For NbAlO4 (Cmmm), I searched for the strain along [001] under uniaxial stress that sets its band gap to 1.510 eV, within 0.007 eV, using LDA (VWN) in FLEUR. All structures were first relaxed with LDA, and the calculations start from those. I could only run the calculations at 0, +1, +2 and +3 %, so the answer has to come from those settings.

My first run, at 0 %, gives 1.409 eV. Because I had started at an extreme setting and fallen short, there was only one direction left to go. I moved to +2 % and obtained 1.508 eV. Since this is within the tolerance, there was no need for another run.